## Finding the biaxial strain in the (001) plane at which AlN (rock salt) reaches a chosen volume per atom

The task in this exercise is to find the biaxial strain in the (001) plane that brings the volume per atom of AlN (rock salt) to 8.43 Å³, to within 0.01 Å³, using WC as implemented in GPAW 26.7.0. Calculations are available only at the following settings: -0.5, 0, +0.5 and +1 %.

Starting at 0 %, the calculation yields 8.33 Å³. Recall that stretching a crystal usually gives it more volume. The value so far being too low, the next run takes +0.5 %, and the result is 8.39 Å³. Fitting a straight line to the last two results puts the target at roughly +0.83 %. Running at +1 %, the nearest setting, gives 8.44 Å³. This is within the tolerance, so the search ends.